At which biaxial strain in the (0001) plane does the minimum direct gap of ZnSiN2 (P3m1) reach 0.634 eV? A deviation of 0.010 eV is allowed. The runs use AM05 in Quantum ESPRESSO. The settings at which a calculation may be performed are restricted to -1.2, 0, +1.2 and +2.4 %.

Start at 0 %. The result is 0.731 eV. This is too high. One run does not show which way to go. So the second run is at -1.2 %. It gives 0.814 eV. The last two runs give a straight line. That line hits the target at roughly +1.4 %. So the next run is at +1.2 %. It yields 0.630 eV. This result is within the tolerance. In total the search used three runs.